The aim of this search is to identify, among 11 films that contain nitrogen, one whose electron affinity equals 3.1 eV to within 0.1 eV. Each candidate was calculated individually with GPAW 26.7.0 at the PBE0@PBE level. Structural relaxation had been carried out with PBEsol before the present calculations.

For reference, the values of band gap obtained in earlier calculations are summarised below for all candidates.

| candidate | crystal structure | film | band gap (eV) |
|---|---|---|---|
| MgGeN2(010) | Pna2_1 | 10.0 Å | 4.15 |
| AlGa2N3(11-20) | P3m1 | 9.5 Å | 3.85 |
| Si2N2O(110) | Cmc2_1 | 14.1 Å | 6.03 |
| ZnGeN2(100) | Pna2_1 | 13.6 Å | 3.14 |
| RbPC2N2(100) | – | 9 Å, P at the surface | 4.53 |
| InAlN2(11-20) | P3m1 | 9.9 Å | 2.75 |
| GaN(10-10) | wurtzite | 11.0 Å | 3.53 |
| In2PN(110) | – | 8 Å, N at the surface | 0.84 |
| GaAlN2(11-20) | R3m | 4.7 Å | 3.34 |
| SiGeN2O(100) | P2_1 | 19.2 Å | 5.23 |
| MgSiN2(010) | Pna2_1 | 6.5 Å | 4.68 |

The choice of the next candidate draws on earlier results for films that contain nitrogen, in which a larger band gap was mostly accompanied by a smaller electron affinity. Starting with MgGeN2(010), the calculated electron affinity is 2.6 eV. Being below the target, this result points to a smaller band gap. GaAlN2(11-20), with 3.34 eV, was therefore calculated next and gives 3.3 eV. A straight line through the last two results puts the target at a band gap of about 3.57 eV. Of the remaining candidates, GaN(10-10) comes closest (3.53 eV), and it gives 3.4 eV. For GaN(10-10), the value departs from the target instead of approaching it. The band gap alone therefore does not account for the trend. Since the result is too high, a candidate with a larger band gap was selected, namely AlGa2N3(11-20) (3.85 eV), which gives 3.1 eV. This is the crystal sought, identified after four runs.